## Minimum direct gap of WS2 (single layer) as a function of strain along a shortest lattice vector under uniaxial stress

At which strain along a shortest lattice vector under uniaxial stress does the minimum direct gap of WS2 (single layer) reach 2.875 eV, within 0.010 eV? PBE0@PBE calculations in GPAW are used to find out. The calculations start from structures that had already been relaxed with PBE. Only 0, +1.5, +3 and +4.5 % can be used as settings for the runs.

Starting from 0 % gives 2.971 eV. Too high a value from the first run, made at the outermost setting, leaves one side to search. Running +3 % next yields 2.777 eV. A straight line through the two latest results crosses the target at roughly +1.5 %. With +1.5 % as the nearest available setting, the run gives 2.877 eV. That matches the target of 2.875 eV within the tolerance, and the search stops here.

The runs, in the order in which they were made:

```
strain (%),minimum direct gap (eV)
0,2.971
3,2.777
1.5,2.877
```